**Sn2SeS3 (R-3m): finding the biaxial strain in the (0001) plane for a given strain normal to the plane**

Task: determine the biaxial strain in the (0001) plane for which the strain normal to the plane of Sn2SeS3 (R-3m) equals −0.867 % to within 0.100 %, using PBEsol calculations in the unnamed plane-wave code. Only -2.4, -1.2, +1.2 and +2.4 % may be used as settings for the runs.

At −1.2 % the result is 0.536 %. The value so far is too high. Since a crystal that is stretched in a plane usually gets thinner across it, the next setting to try is +2.4 %, which gives −1.126 %. The target lies between the results at −1.2 % and +2.4 %, so we try +1.2 %, in between. It gives −0.549 %. Between the neighbouring settings +1.2 % and +2.4 % the result passes −0.867 %, but neither comes within the tolerance. The best available is +2.4 %, giving −1.126 %. Drawing a straight line between the two results, the target would be reached at about +1.9 %.

Below is a summary of every run, listed in the order in which it was done.

```
strain (%)	normal strain (%)
-1.2	0.536
2.4	-1.126
1.2	-0.549
```